## Searching among films with (10-10) faces that contain oxygen for a prescribed electron affinity

Among 12 films with (10-10) faces that contain oxygen, a crystal with an electron affinity of 2.338 eV within 0.100 eV is sought. The candidates are calculated one after another with PBEsol in the unnamed plane-wave code.

The mean nearest-neighbour distance of each candidate, known from earlier calculations, is listed in the following table.

```
candidate,crystal structure,film,mean nearest-neighbour distance (Å)
WTeO6(10-10),R-3,5.9 Å,1.797
Mg3ZnO4(10-10),–,"12 Å, Zn at the surface",1.992
MgZnO2(10-10),R-3m,4.3 Å,1.890
Si5S2O8(10-10),–,"7 Å, S at the surface",1.700
SiO2(10-10),P3_121,5.7 Å,1.588
SrNiO3(10-10),P6_3mc,13.9 Å,1.998
AlAgO2(10-10),P6_3/mmc,7.5 Å,1.927
MgO(10-10),P6_3/mmc,18.1 Å,2.003
AlInCu2O4(10-10),P-3m1,8.0 Å,1.876
MgZn2Cd3O6(10-10),P31m,10.1 Å,1.981
Mg2Zn3CdO6(10-10),P31m,9.9 Å,1.942
AlInO3(10-10),P6_3/mmc,5.6 Å,1.894
```

Earlier results indicate that, within films with (10-10) faces that contain oxygen, the electron affinity mostly falls as the mean nearest-neighbour distance rises: those with a larger mean nearest-neighbour distance have a smaller electron affinity. The search was directed on this basis.

The first candidate is Mg2Zn3CdO6(10-10), for which an electron affinity of 4.204 eV is obtained.

To lower the result, a crystal with a larger mean nearest-neighbour distance is selected: MgO(10-10) (2.003 Å). Its calculation yields 2.144 eV.

A straight line through the last two results places the target at a mean nearest-neighbour distance of about 1.997 Å. Of the remaining candidates, SrNiO3(10-10) comes nearest (1.998 Å) and gives 3.111 eV.

No further crystal was identified. From the results obtained so far and the rule used to guide the search, the desired crystal is expected to have a mean nearest-neighbour distance between 1.998 Å and 2.003 Å, yet none of the remaining candidates falls in this interval. The closest value was found for MgO(10-10), at 2.144 eV.